Finding the biaxial strain in the (100) plane at which KSbSe2 (P2/c) reaches a target band gap

At which biaxial strain in the (100) plane does the band gap of KSbSe2 (P2/c) reach 1.011 eV, within 0.010 eV? This question is answered by calculations with PBE in PySCF. Each run must use one of the following settings: -4.5, -3, -1.5 and 0 %.

We begin at 0 % and obtain 1.110 eV. An initial value above the target, obtained at the limit of the range, left settings on only one side to try. Next was -1.5 %: 1.045 eV. The direction is correct, yet the step was too small. We proceed to -3 % and obtain 0.978 eV. The search ends without a setting that meets the tolerance. Between the neighbouring settings -3 % and -1.5 % the result passes the target of 1.011 eV, yet both results lie outside the tolerance. The best available is -3 %, which gives 0.978 eV, and a straight-line estimate puts the target at about -2.3 %.